Which of 12 crystals of space group I4/mmm has a volume per atom of 17.1 Å³, within 0.4 Å³? The volume per atom is calculated for one candidate at a time. The calculations use LDA in Quantum ESPRESSO. No calculation is needed for the mean atomic mass. It is known for every candidate, as listed.

```
candidate  mean atomic mass (u)
Nb2S5                        49
Sc2InN3                      41
ZrCo2Si2                     53
Ti2VC3                       30
YSc2N3                       37
HfCo2Si2                     71
TaAl2                        78
Nb4N3                        59
Ti2Nb2CN3                    42
LaOs2Si2                    115
SrPd2As2                     90
LaPd2P2                      83
```

Earlier results for crystals of space group I4/mmm show a trend. Those with a higher mean atomic mass mostly have a larger volume per atom. This guides the choice.

The first candidate is HfCo2Si2. Its volume per atom comes out at 12.6 Å³. The value is too low. The next crystal, SrPd2As2, has a higher mean atomic mass: 90 u. It gives 18.9 Å³. A linear estimate from the last two results gives a mean atomic mass of about 85 u. LaPd2P2 is nearest among those left. Its mean atomic mass is 83 u, and it gives 16.8 Å³. This meets the target. The crystal is LaPd2P2, with 16.8 Å³.